We search among 17 crystals of three elements for one with an elastic constant C11 of 182.3 GPa. A difference of 10.0 GPa is allowed. Each candidate is calculated in turn with SevenNet-l3i5 in SevenNet 0.13.0.

We already have the volume per atom for all candidates from earlier calculations. They are listed below.

| candidate | structure | volume per atom (Å³) |
|---|---|---|
| Fe2RuPb | Heusler | 15.4 |
| Hf2CO | R-3m | 12.5 |
| K3SbO3 | I-43m | 22.5 |
| VNiP | half-Heusler | 13.1 |
| VW2N3 | R32 | 9.9 |
| Zn2SeS | P3m1 | 22.0 |
| MoTeO6 | P4mm | 14.3 |
| PtRhIr2 | I4/mmm | 14.8 |
| CaZrO3 | P4mm | 14.9 |
| Ta3NbAl4 | I4/mmm | 16.8 |
| VFeSb | half-Heusler | 16.2 |
| MgRhP2 | R3m | 20.7 |
| MnPd9Pt2 | P-3m1 | 15.3 |
| Lu3AlO6 | R-3 | 12.5 |
| ZrTaN2 | P-6 | 12.4 |
| SrSnF4 | R-3m | 16.8 |
| AgAuSn2 | P3m1 | 23.9 |

The volume per atom helps us here. In earlier results for crystals of three elements, crystals with a larger volume per atom mostly had a lower elastic constant C11.

We begin with MgRhP2 and obtain 94.5 GPa. The result is too low. A crystal with a smaller volume per atom should help. We choose Ta3NbAl4, at 16.8 Å³, and get 187.1 GPa. With this crystal the search is complete.